One at a time, 11 films that contain tellurium are calculated with PBE in VASP until one shows a minimum direct gap of 1.896 eV, within 0.060 eV.

The table below summarises the mean nearest-neighbour distance of the candidates, known from earlier calculations.

```
candidate          crystal structure    film  mean nearest-neighbour distance (Å)
MgCd2Te3(11-20)                 P3m1   4.7 Å                               2.7688
Zn3Cd2TeS4(11-20)                R3m   8.1 Å                               2.3925
ZnCdTe2(11-20)                   R3m   4.5 Å                               2.6529
ZnHg2Te3(100)                   Imm2   9.1 Å                               2.7045
Sb4Te3Se3(110)                  C2/m   7.0 Å                               2.7093
Be2Cd2TeS3(11-20)               P3m1   3.9 Å                               2.2309
Ag2Te(010)                    P2_1/c   6.8 Å                               2.7594
Pb3TeSe2(010)                   C2/m  20.2 Å                               3.0300
ZnCd2Te3(100)                  I-4m2   4.6 Å                               2.7026
CdTe(110)                zinc blende   7.0 Å                               2.8192
Cd3TeSeS(010)                     Cm   4.4 Å                               2.5652
```

Earlier results for films that contain tellurium show that those with a larger mean nearest-neighbour distance mostly have a smaller minimum direct gap, which guides the choice among these candidates.

Calculated first, CdTe(110) gives 1.476 eV. Since the result is too low, the next candidate has a smaller mean nearest-neighbour distance. This is ZnCd2Te3(100), at 2.7026 Å, and it gives 1.934 eV. The crystal thus meets the target within the tolerance, and the search ended.